At which biaxial strain in the (10-10) plane does the band gap of LaCuO2 (R-3m) reach 4.337 eV, within 0.009 eV? Calculations with DD-r2SCANH+SOC in the unnamed plane-wave code answer this. The geometry of each crystal comes from an earlier relaxation with HSE06, which is a different method from the one used here. Calculations are available only at the following settings: -1.6, -0.8, 0, +0.8 and +1.6 %.

At 0 %, the starting point, the result is 4.502 eV. That lies above the target, but from one point we cannot yet tell the direction. A second run at -0.8 % gives 4.425 eV. By a linear estimate from the two latest runs the target lies at about -1.71 %, so the next run is made at -1.6 %, the nearest setting available. It gives 4.331 eV. This lies within the tolerance of the target, so the search ends after three runs.